# Finding the right minimum direct gap among crystals that contain copper

Here the search runs over 13 crystals that contain copper: the aim is a minimum direct gap of 1.671 eV, within 0.060 eV, and each candidate is calculated on its own with G0W0@r2SCAN in VASP. Before any of these values were calculated, the structures were relaxed using HSE06.

Each candidate comes with a known mean atomic mass, listed here:

```
candidate   structure  mean atomic mass (u)
Cu3As       ReO3 type                  66.4
ZnCu2SiTe4      I-42m                  91.4
Al2CuAsS2       I-4m2                  42.8
Al2CuAsSe2      I-4m2                  58.4
CuScO2           R-3m                  35.1
Cu3P        ReO3 type                  55.4
BaCu2O2      I4_1/amd                  59.3
Al2CuAsTe2      I-4m2                  74.6
CaCu2O2      I4_1/amd                  39.8
GaCuS2          I-42d                  49.3
InCuSi2O6          R3                  33.1
Cu2ZnSnS4         I-4                  54.9
Cu3N        ReO3 type                  51.2
```

The choice is guided by what earlier results show for crystals that contain copper: those with a higher mean atomic mass mostly have a smaller minimum direct gap. For Cu3P, the first crystal calculated, the minimum direct gap is 0.827 eV. Too low, so we turn to a lower mean atomic mass, choosing CuScO2 (35.1 u), which gives 3.423 eV. A straight line through the last two points suggests a mean atomic mass near 48.8 u. Of those left, GaCuS2 (49.3 u) comes closest, and yields 1.679 eV. This crystal is the one the search set out to find.